I looked for the biaxial strain in the (0001) plane that gives GaInAs2 (R3m) a density of 5.551 g/cm³, allowing 0.020 g/cm³ either way. The calculations use PBE in VASP 6.6.1. The available runs cover -4.5, -3, -1.5 and 0 % and nothing in between.

I start at 0 % and get 5.200 g/cm³. With the value too low, I used what is known from physics: stretching a crystal usually lowers its density. That pointed me to -1.5 %, and the run gave 5.318 g/cm³. Drawing a straight line through the last two results puts the target at about -4.5 %. At -4.5 %, the nearest setting I can use, the result is 5.564 g/cm³. This lies close enough to the target of 5.551 g/cm³, and I stopped after three runs.